### Screening the effective hole mass of crystals of space group I4/mmm that contain sulfur

Among 9 crystals of space group I4/mmm that contain sulfur, we seek one whose effective hole mass is 0.19 mₑ within 0.03 mₑ, calculating candidates one by one with r2SCAN in VASP.

The table below lists the minimum direct gap of every candidate, taken from earlier calculations.

| candidate | minimum direct gap (eV) |
|---|---|
| CaS2 | 1.873 |
| MgPb2SeS2 | 1.581 |
| SrCu2S2 | 1.434 |
| Sc2SO2 | 2.786 |
| Pb5Te4S | 0.667 |
| MgGe2SeS2 | 0.684 |
| SnPb4Se2S3 | 0.361 |
| BaAg2S2 | 1.488 |
| MgSn2SeS2 | 0.961 |

Earlier results for crystals of space group I4/mmm that contain sulfur show that those with a larger minimum direct gap mostly have a larger effective hole mass, and this guides the choice of candidates.

First, BaAg2S2 is calculated, giving an effective hole mass of 0.96 mₑ. This is too high, so a crystal with a smaller minimum direct gap is next: Pb5Te4S, with 0.667 eV. It gives 0.13 mₑ. The last two results, taken along a straight line, suggest a minimum direct gap of roughly 0.726 eV. Among the candidates left, MgGe2SeS2 with 0.684 eV is the closest match and gives 0.10 mₑ. MgGe2SeS2 does not follow the rule of thumb, since its result lies further from the target. Factors besides the minimum direct gap play a part, and the search continues. The next candidate, MgSn2SeS2, has a larger minimum direct gap of 0.961 eV, chosen because the last result was too low. Its result is 0.20 mₑ. This crystal meets the target of 0.19 mₑ, so the search ends after four runs.